# Finding the strain along [001] under uniaxial stress at which K3W4O12 (Im-3m) attains a chosen transverse strain

At what strain along [001] under uniaxial stress does K3W4O12 (Im-3m) reach a transverse strain of −0.14 %, within 0.03 %? I addressed this with a series of PBEsol calculations in the unnamed code. Calculations can be carried out only at the following settings: -2, -1, +1 and +2 %.

I began at −1 % and obtained 0.14 %.

It is known that a crystal that is stretched in one direction usually shrinks across it. As my value so far was too high, I moved to +1 %, where the calculation gave −0.13 %.

This lies within the tolerance around the target of −0.14 %, so I ended the search after two runs.